Finding a crystal of the required density among crystals of space group Pmmm that contain oxygen

This search goes through 8 crystals of space group Pmmm that contain oxygen one at a time, calculating the density with PET-OMAD-S+D3(BJ) in UPET, until one reaches 6.81 g/cm³ within 0.10 g/cm³. Below, for each candidate, is its mean atomic mass, which is known beforehand.

| candidate | mean atomic mass (u) |
|---|---|
| HfTi3O8 | 37.5 |
| Mg3ZnO4 | 25.3 |
| HfTiSi2O8 | 34.2 |
| SrCaTiSnO6 | 39.0 |
| SrHfTiPbO6 | 61.7 |
| Si3GeO8 | 23.7 |
| ZrHfGe2O8 | 45.2 |
| HfSn3O8 | 55.2 |

The choice is steered by earlier results for crystals of space group Pmmm that contain oxygen, in which mean atomic mass and density mostly rise together, a higher mean atomic mass going with a higher density. A first run on HfTiSi2O8 returns a density of 5.93 g/cm³. Since that is too low, ZrHfGe2O8 is run next for its higher mean atomic mass (45.2 u). It gives 6.84 g/cm³. This crystal is the one sought, and the search ends.